The aim was to find the pressure for which the mean nearest-neighbour distance of WMo2C3 (P-6m2) equals 2.1720 Å to within 0.0008 Å. To this end, PBEsol calculations were run with the unnamed plane-wave code. The accessible settings are restricted to 0, 3, 6 and 9 GPa, and no runs are possible at any other value.

The starting point was 0 GPa, for which 2.1831 Å was found.

A value that is too high has been obtained up to this point. Since pressure usually brings the atoms closer together, the setting 6 GPa is selected next, and the result is 2.1722 Å.

The tolerance is met, and the search is concluded with two runs in total.